Picking out a crystal with the right maximum zone-centre phonon frequency without LO shift from crystals that contain germanium

Among 13 crystals that contain germanium, we look for one whose maximum zone-centre phonon frequency without LO shift comes to 506.80 cm⁻¹, allowing 20.00 cm⁻¹ either way. We calculate the maximum zone-centre phonon frequency without LO shift with LDA in VASP, one crystal at a time. We already know the mean atomic mass of every candidate. It is shown in the table below.

```
candidate,structure,mean atomic mass (u)
Zr2GeO6,Immm,39
SiGe5N8,I-4,36
GeO2,Fd-3m,35
SiGe,Pmna,50
Si2Ge,I-4m2,43
Si11Ge,C2,32
Si2GeSn,P-4m2,62
TiTaGe2,Amm2,94
NaAlGe,half-Heusler,41
SiGe,P6_3/mmc,50
LaGe3,Cu3Au type,89
GeO2,I4_1/amd,35
GePb2C,P3m1,125
```

Earlier calculations on crystals that contain germanium show a trend that guides our choice: crystals of this kind with a higher mean atomic mass mostly have a lower maximum zone-centre phonon frequency without LO shift.

The first candidate is GeO2 (I4_1/amd). Its maximum zone-centre phonon frequency without LO shift comes out as 823.59 cm⁻¹. Since the value exceeds the target, the next candidate should have a higher mean atomic mass. The calculation for Si2GeSn, whose mean atomic mass is 62 u, gives 378.88 cm⁻¹. Too low. So the next pick has a lower mean atomic mass. SiGe (Pmna), with 50 u, gives 490.98 cm⁻¹. This lies close enough to 506.80 cm⁻¹, so the search ends with this crystal after three runs.